## Screening films with (100) faces for a target ionisation energy

Using PBE0@PBE in GPAW 26.7.0, I went through 15 films with (100) faces one at a time to find one with an ionisation energy of 5.286 eV, allowing 0.200 eV. The structures were not relaxed in these runs, as that had already been done with r2SCAN.

I started from the band gap values that earlier calculations had produced for the candidates:

| candidate | crystal structure | film | band gap (eV) |
|---|---|---|---|
| BaZrO3(100) | I4/mcm | 9.0 Å | 5.999 |
| BPS4(100) | I-4 | 13.2 Å | 3.859 |
| BaClF(100) | P4/nmm | 4.3 Å | 7.512 |
| HfNbNO3(100) | P2_1 | 14.9 Å | 4.804 |
| SiGe(100) | Ama2 | 5.9 Å, H-capped | 2.757 |
| AlGaInN3(100) | P2_1 | 9.8 Å | 3.175 |
| Al2GaInN4(100) | I-4 | 4.5 Å | 2.503 |
| MgSb2O6(100) | P4_2/mnm | 9.5 Å | 4.227 |
| K2HBrO(100) | P2_1/m | 6.3 Å | 5.544 |
| Pb2SeS(100) | Pmn2_1 | 4.3 Å | 2.938 |
| GeO2(100) | rutile | 11.1 Å | 4.672 |
| Li2CN2(100) | I4/mmm | 3.7 Å | 5.184 |
| CsCSN(100) | Pnma | 11.9 Å | 5.871 |
| Ga3As2P(100) | I-4m2 | 6.0 Å | 1.634 |
| Zn5SeS4(100) | Imm2 | 3.8 Å | 4.630 |

In earlier results for films with (100) faces, the ionisation energy was mostly higher when the band gap was larger, which I used to pick the next candidate.

The first candidate was CsCSN(100), and its ionisation energy came out as 6.648 eV.

The result was above the target, so the next candidate needed a smaller band gap. I chose Zn5SeS4(100) (4.630 eV), which gave 7.245 eV.

The step to Zn5SeS4(100) led away from the target, against expectation, so the band gap did not tell the whole story. The search continued. Since the value was too high, I went for Al2GaInN4(100), with a smaller band gap of 2.503 eV. It came out at 5.476 eV.

That matched the target of 5.286 eV within the tolerance, which made this crystal the answer.